A target elastic constant C11 among crystals of space group P3m1

So here's the problem: of 11 crystals of space group P3m1, which one has an elastic constant C11 of 120.1 GPa, to within 10.0 GPa? We'll compute the elastic constant C11 one candidate at a time, with PET-OMAD-S in UPET. So before starting, here is the mean nearest-neighbour distance of each candidate, as found in earlier calculations.

\begin{tabular}{lr}
\hline
candidate & mean nearest-neighbour distance (Å) \\
\hline
Si5Ge & 2.3573 \\
AlGaBN3 & 1.7338 \\
Mg2ZnAsP & 2.5600 \\
Ti8VAlC3N3 & 2.1789 \\
Zn2TeSe & 2.4915 \\
In3SbPN & 2.3968 \\
TiGeSnC & 2.1829 \\
AlB5Sb6 & 2.2926 \\
ZrGeC2 & 2.0322 \\
Zn3HgTe4 & 2.6547 \\
TaVN & 2.0536 \\
\hline
\end{tabular}

We can lean on what is known for crystals of space group P3m1. There, those with a larger mean nearest-neighbour distance have mostly shown a lower elastic constant C11, and this guides the choice.

For the first run we take Ti8VAlC3N3 and get 339.8 GPa. The result is above the target, so we pick a crystal with a larger mean nearest-neighbour distance, namely Zn3HgTe4 at 2.6547 Å, and get 69.8 GPa. The linear estimate says a mean nearest-neighbour distance of about 2.5661 Å. The best match left is Mg2ZnAsP, with 2.5600 Å, and it comes out at 121.6 GPa. Since the result is within the tolerance of the target value, this is the crystal we wanted.